Calculations with revPBE+D3(BJ) in CP2K determine the share of Sn replaced by Ge at which the lattice parameter c of SnO2 (I4_1/amd) comes to 10.0842 Å, within 0.0600 Å. The available settings are limited to 0, 25, 50, 75 and 100 %.

At 50 %, the first result is 9.7956 Å. With the result too low and only one run so far, a second is made at 25 %: 10.0875 Å.

This is within the tolerance. The search ends after two runs. By interpolation, the value of exactly 10.0842 Å corresponds to about 25.3 %.